We search 8 crystals that contain sulfur for one with a band gap of 1.6 eV, allowing 0.1 eV either way. Each candidate is calculated on its own, with TPSS in VASP. The crystal structures themselves come from an earlier relaxation with PBE, a separate method.

The mean atomic mass is already known for every candidate. Here it is:

\begin{tabular}{lrr}
\hline
candidate & structure & mean atomic mass (u) \\
\hline
Pb2TeS & P4/mmm & 143.51 \\
Eu2TeS & P4/mmm & 115.90 \\
CdS & rock salt & 72.23 \\
HgSO4 & F-43m & 49.44 \\
Hg4SeS3 & P3m1 & 122.19 \\
Zn3TeSeS & Cm & 72.46 \\
Hg2SeS & P-4m2 & 128.05 \\
SnS2 & Fd-3m & 60.94 \\
\hline
\end{tabular}

To choose well, we use what earlier results show for crystals that contain sulfur, namely that a higher mean atomic mass mostly comes with a smaller band gap.

Our first candidate, Pb2TeS, gives 0.2 eV. We are below the target, which points to a lower mean atomic mass. The next candidate is CdS, with a mean atomic mass of 72.23 u, and it gives 0.5 eV. The value is below the target. We move to a lower mean atomic mass and pick HgSO4, with 49.44 u, which gives 1.7 eV. This is the one we were after, with the target of 1.6 eV met, and the search ends after three runs.